Among 10 crystals of three elements, one with an effective electron mass of 1.01 mₑ, within 0.03 mₑ, is sought. Candidates are calculated one at a time with WC in FLEUR MaX-R8.1. The structures used here had earlier been relaxed with HSE06. From earlier calculations, the band gap of every candidate is already known.

| candidate | structure | band gap (eV) |
|---|---|---|
| Ca2GeO4 | I4/mmm | 3.27 |
| Rb2PtCl6 | Fm-3m | 1.98 |
| MgBeC | half-Heusler | 0.89 |
| SrMgO2 | P4/mmm | 1.87 |
| HgPbS2 | P-4m2 | 0.46 |
| Cs2PtCl6 | Fm-3m | 2.12 |
| KGaO2 | R-3m | 3.23 |
| ScAlO3 | R-3c | 3.99 |
| AuIrS2 | R-3m | 0.94 |
| ScInS2 | P6_3/mmc | 0.42 |

Earlier results for crystals of three elements show that those with a larger band gap mostly have a larger effective electron mass, and this guides the choice.

Rb2PtCl6 comes first. Its effective electron mass is 0.83 mₑ.

That lies below the target. Choosing a larger band gap leads to Cs2PtCl6, at 2.12 eV, which gives 1.01 mₑ.

Its result matches the target of 1.01 mₑ within the tolerance, and the search stops after two runs.